Among 14 crystals of four elements, I look for an effective hole mass of 0.25 mₑ within 0.05 mₑ. Each candidate is calculated in turn with LDA in SIESTA 5.4.2. Before these calculations, I relaxed the crystal structures with a different method, rev-vdW-DF2.

The table gives the band gap of every candidate, as obtained in earlier calculations.

```
candidate           band gap (eV)
GeBiSbTe4 (Cm)               0.30
GeBiSbTe4 (R3m)              0.32
GaB3P2N2 (P3m1)              0.62
MnGeP2Se6 (C2)               0.50
Ge3SnTeSe3 (Pm)              0.47
GeBiSbSe4 (R3m)              0.31
ZrSnSe2S2 (P3m1)             0.49
Ge2Bi3SbTe8 (Cm)             0.30
AlB5P2N4 (P3m1)              0.73
TaPb2BiO6 (Pmm2)             1.24
Ge4TeSeS2 (Pm)               0.63
TaAlPb2O6 (P4/mmm)           1.34
MgGeSn2O4 (Cm)               1.36
GeBiSbTe4 (P2_1/m)           0.35
```

Earlier results for crystals of four elements show that those with a larger band gap mostly have a larger effective hole mass. I use this trend to guide the choice of the next candidate. I begin with GeBiSbSe4 and find an effective hole mass of 0.35 mₑ. The result exceeds the target. I therefore choose GeBiSbTe4 (Cm), whose band gap is smaller at 0.30 eV, and obtain 0.24 mₑ. This crystal is the one sought, as its value is close enough to 0.25 mₑ to meet the tolerance.